# The transverse speed of sound of CaAgAs (P-62m) as a function of share of As replaced by P

The task is to find the share of As replaced by P at which CaAgAs (P-62m) has a transverse speed of sound of 1.99 km/s, to within 0.02 km/s. The calculations use SevenNet-0 in SevenNet. The calculations can be set up for the following settings and no others: 0, 33.3, 66.7 and 100 %.

At 100 %, the first calculation yields 2.18 km/s.

The first result, taken at an end of the range, was too high. This leaves only one direction open. Running with 33.3 % gives 2.02 km/s.

The direction was right, the step too short. Going further to 0 % gives 1.94 km/s.

The search ends without a setting inside the tolerance. The results for 0 % and 33.3 %, which are neighbours, enclose the target of 1.99 km/s. Of these, 33.3 % comes closest with 2.02 km/s. Drawing a straight line between them gives about 21 % for the target.